The volume per atom of LaSb (rock salt) is to reach 35.28 Å³, within 0.06 Å³, by a suitable choice of biaxial strain in the (001) plane. Calculations with PET-OMat-S in UPET find it. Runs are possible only at 0, +0.5, +1 and +1.5 %.

At 0 %, the first run gives 35.11 Å³.

So far the result is too low, and stretching a crystal usually gives it more volume. This points to +0.5 %, which gives 35.42 Å³.

No setting meets the tolerance. The target 35.28 Å³ lies between the results for the neighbours 0 % and +0.5 %, but neither is close enough. The nearer is +0.5 %, with 35.42 Å³, and a straight line between the two reaches 35.28 Å³ at about +0.27 %.